This search asks which of 12 crystals that contain lanthanum has a longitudinal speed of sound of 2.48 km/s, within 0.10 km/s. We calculate the longitudinal speed of sound with PET-OMAD-S in UPET 0.3.1, one candidate at a time.

From earlier calculations, the mean nearest-neighbour distance of every candidate is known:

```
candidate,structure,mean nearest-neighbour distance (Å)
La6AlInN2,Fm-3m,2.75
La3YS4,Pm-3m,2.86
La4P3Se,Pm-3m,3.00
La3PbTe4,Pm-3m,3.20
La2SeO2,P-3m1,2.54
RbLaAl2As2,Pm,2.76
LaCuO2,R-3m,1.95
LaScP,I4/mmm,2.88
LaAgPb5,P4/mmm,3.13
LaTl3,Cu3Au type,3.40
LaSe,rock salt,3.01
La4TeS3,Pm-3m,3.00
```

Earlier results for crystals that contain lanthanum show that those with a larger mean nearest-neighbour distance mostly have a lower longitudinal speed of sound. This guides the choice among the candidates.

The first candidate is La4TeS3, with a longitudinal speed of sound of 4.50 km/s. The result exceeds the target. We pick LaTl3, with a larger mean nearest-neighbour distance of 3.40 Å, and obtain 2.54 km/s. This is the crystal the search looks for, so the search stops.